Adjusting the biaxial strain in the (0001) plane to obtain a chosen density for PtO2 (CdI2 type)

At which biaxial strain in the (0001) plane does the density of PtO2 (CdI2 type) come to 10.514 g/cm³, within 0.010 g/cm³? This question is answered here with PBE+D3(BJ) calculations in VASP. Only the settings 0, +1.2, +2.4 and +3.6 % were available for the runs.

A first run was made at 0 % and gave 10.610 g/cm³.

It is known that stretching a crystal usually lowers its density. As the current value was too high, this pointed towards +1.2 %, and that run returned 10.513 g/cm³.

This value is sufficiently close to the target, and so no further runs were needed.